This entry searches for the strain along [110] under uniaxial stress at which the mean nearest-neighbour distance of Ti3Ir (Pm-3n) is 2.5426 Å, allowing 0.0001 Å. r2SCAN calculations in the unnamed code supply the values. The calculations can be set up at 0, +0.75, +1.5 and +2.25 %, and at no other settings.

The first run, at 0 %, gives 2.5717 Å.

The value from the first run, taken at an end of the range, was too high. The settings left to try all lie on the same side of it. Of these, +1.5 % is next, with a result of 2.5425 Å.

This meets the target of 2.5426 Å within the tolerance, which ends the search.

To reach exactly 2.5426 Å, the interpolation between runs suggests about +1.495 %.